The aim of this search is the pressure that brings the density of NdIO (P4/nmm) to 7.895 g/cm³ within 0.070 g/cm³. All runs use PBE+D3(BJ) in VASP. My runs are restricted to 0, 2, 4 and 8 GPa.

I started at 2 GPa, which gives 6.959 g/cm³. The value so far was too low. Since pressure raises the density, I moved to 8 GPa, on the side this points to, and obtained 7.893 g/cm³. Since this is within the tolerance, no further runs were needed.